Finding the biaxial strain in the (0001) plane that gives MgZnSn2O6 (R3) a chosen in-plane stress

PBEsol calculations in VASP are used to find the biaxial strain in the (0001) plane at which the in-plane stress of MgZnSn2O6 (R3) equals 4.024 GPa to within 0.800 GPa. Runs are available at -2.4, -1.2, +1.2 and +2.4 % and at no other settings.

The first run, at -1.2 %, gives -4.466 GPa.

The value obtained so far is too low. Since more stretching needs more tensile stress, the next run uses +1.2 %, which gives 3.971 GPa. This is within the tolerance, so the search is complete.